### Screening crystals of three elements by effective hole mass

There are 14 crystals of three elements to choose from, and the aim is an effective hole mass of 0.683 mₑ, within 0.040 mₑ. Each candidate's effective hole mass is computed separately at the LDA level in PySCF. The geometries used here are those obtained from an earlier relaxation with PBEsol. The table below lists the band gap of each candidate, taken from calculations carried out previously.

```
candidate,structure,band gap (eV)
AlGa2N3,P6_3mc,2.51
K3BrO,Pm-3m,0.73
HfSi5N8,F-43m,3.17
BaLiAs,P6_3/mmc,0.70
Ca4SO3,Pm-3m,2.68
Al3AsP2,P3m1,1.30
Al5Sb4As,I-4,1.26
BaLiBi,P6_3/mmc,0.38
GaB3P4,P-43m,0.43
Ca4Te3S,Pm-3m,1.50
Al2AsP,P-4m2,1.28
B2SbP,P-4m2,0.62
B3Sb2P,P3m1,0.52
InAgI2,I4/mcm,0.37
```

In earlier results for crystals of three elements, the band gaps and effective hole masses have mostly risen together, a larger band gap usually meaning a larger effective hole mass. The selection follows this pattern. Starting with Al2AsP, one obtains an effective hole mass of 0.279 mₑ. The next candidate, AlGa2N3, has a larger band gap, namely 2.51 eV, since the last result was too low. Its value is 0.562 mₑ. Joining the last two results by a straight line suggests a band gap near 3.04 eV. Among those left, HfSi5N8 (3.17 eV) is the nearest and gives 1.272 mₑ. On a linear estimate from the last two results, the target corresponds to a band gap of roughly 2.62 eV. The closest remaining candidate is Ca4SO3, at 2.68 eV, which yields 0.658 mₑ. As the value lies within the tolerance of the target, this crystal is the one sought, found after four runs.